At which biaxial strain in the (010) plane does the band gap of Nb2O5 (Pmmn) reach 4.32 eV, within 0.01 eV? To answer this, calculations with HSE06@PBE in GPAW 26.7.0 are run at several settings. Before these calculations, the crystal structures had been relaxed with a different method, namely r2SCAN. For this question we are restricted to runs at 0, +0.75, +1.5 and +2.25 %.

At 0 %, the initial run gives a value of 4.18 eV.

With the first setting at the end of the range giving a value that is too low, there is only one direction left in which to look. The search therefore continues with +0.75 %, which yields 4.23 eV.

Drawing a straight line through the two latest results, we expect the target near +2.10 %. We therefore run at +2.25 %, the closest setting available, and obtain 4.32 eV.

That is within the tolerance around the target of 4.32 eV, which brings the search to an end.